I want to know at which share of Cd replaced by Hg the volume per atom of CdTe (zinc blende) reaches 34.547 Å³, within 0.020 Å³. I answer this with PET-OMAD-S calculations in UPET 0.3.1. The available runs cover 0, 25, 50, 75 and 100 % and nothing in between.

The run at 100 % comes out at 34.665 Å³. My first run used a setting at one end of the available range, and the value came out too high. That left only the settings on one side. I ran 75 % next, and it gave 34.548 Å³. That is close enough, so no further runs were needed.